The aim is to set the biaxial strain in the (0001) plane so that GaN (wurtzite) reaches a phonon-limited hole mobility at 300 K of 59.41 cm²/(V s), to within 0.80 cm²/(V s). Calculations with PBEsol in Quantum ESPRESSO are used for this. The mobility also draws on other calculations: HSE06 bands from VASP, and GGA electron–phonon couplings from Quantum ESPRESSO. Bear in mind that the runs are limited to -3, -2, -1 and 0 %.

Run one, at −1 %, returns 69.97 cm²/(V s).

That is too high. A second point is needed to see the trend. At 0 % the value is 59.94 cm²/(V s).

The result falls within the tolerance. No further runs are needed.